Here the question is at which share of Ga replaced by Al the density of GaN (zinc blende) comes to 3.9 g/cm³ (within 0.1 g/cm³). Calculations with PBE in VASP provide the answer. Runs are available at 0, 25, 50, 75 and 100 % and at no other settings.

A first run at 100 % returns 3.2 g/cm³.

Because the first run was already at a limit of the range and came out too low, the remaining choices all fall on one side. 75 % was next in line and produced 3.9 g/cm³.

This meets the target of 3.9 g/cm³ within the tolerance, which concludes the search.